Searching crystals with the Heusler structure for a target density

Among 10 crystals with the Heusler structure, one with a density of 11.707 g/cm³ (tolerance 0.300 g/cm³) is sought. Each candidate is calculated separately, OFR2 in VASP.

The table lists the mean atomic mass, known beforehand, for each candidate.

```
candidate	mean atomic mass (u)
TiTa2W	148
MnCo2Pb	95
MnInCo2	72
CsNa2Sb	75
Ta2WMo	160
LuPd2Sn	127
V2FeW	85
TiPd2Sn	95
Ta2IrW	184
LiCo2Ge	49
```

For crystals with the Heusler structure, earlier results link mean atomic mass and density: where the mean atomic mass is higher, the density is mostly higher as well. This sets the order of the search.

LiCo2Ge is calculated first and gives 7.765 g/cm³.

Too low, so a crystal with a higher mean atomic mass is next: V2FeW (mean atomic mass 85 u). It gives 11.019 g/cm³.

To bring the value up, MnCo2Pb is chosen for its higher mean atomic mass (95 u). Result: 11.594 g/cm³.

The result is close enough to 11.707 g/cm³, and the search ends with this crystal.